Among 8 crystals of space group Fm-3m that contain oxygen, one with a lattice parameter a of 8.014 Å is sought, within 0.020 Å. The lattice parameter a comes from PET-MAD-S 1.6 runs in UPET 0.3.1, one candidate after the other.

Candidates with their known mean atomic mass:

```
candidate  mean atomic mass (u)
Ba2VGaO6                     49
LiPb2IO6                     64
Ba3WO6                       69
ZrNbPb2O6                    69
Ba2SrSO6                     49
KHf2BiO6                     70
NaLaHf2O6                    61
TaPb2BiO6                    90
```

Earlier results for crystals of space group Fm-3m that contain oxygen suggest that a higher mean atomic mass usually comes with a larger lattice parameter a. The search uses this.

First: KHf2BiO6. Result: 8.204 Å. Above the target. LiPb2IO6 has a lower mean atomic mass, 64 u, and gives 8.010 Å. This crystal meets the target of 8.014 Å, and the search ends after two runs.